Screening crystals that contain fluorine for a required volume per atom

We look among 12 crystals that contain fluorine for one with a volume per atom of 16.6 Å³, to within 0.4 Å³. Each candidate is calculated separately with PET-OMat-S+D3(BJ) in UPET. For each candidate the mean atomic mass is known in advance. The values are as follows.

```
candidate	structure	mean atomic mass (u)
H3CF	P2_1/c	7
Li2TiF6	P4_2/mnm	20
CF4	C2/c	18
MgF2	fluorite	21
BaF2	fluorite	58
GaH3NF3	Aem2	18
CaF2	fluorite	26
KNiF3	cubic perovskite	31
SnF4	C2/c	39
MgF2	Imma	21
SrF2	fluorite	42
Na2AlNiF7	Imma	24
```

Among crystals that contain fluorine, a higher mean atomic mass has mostly gone with a larger volume per atom in earlier results, and this guides which candidate to try next.

First up is MgF2 (fluorite), with a calculated volume per atom of 10.2 Å³.

That is below the target, so the next candidate should have a higher mean atomic mass: SrF2, whose mean atomic mass is 42 u. It gives 16.5 Å³.

That result is within the tolerance, so this crystal is the one sought.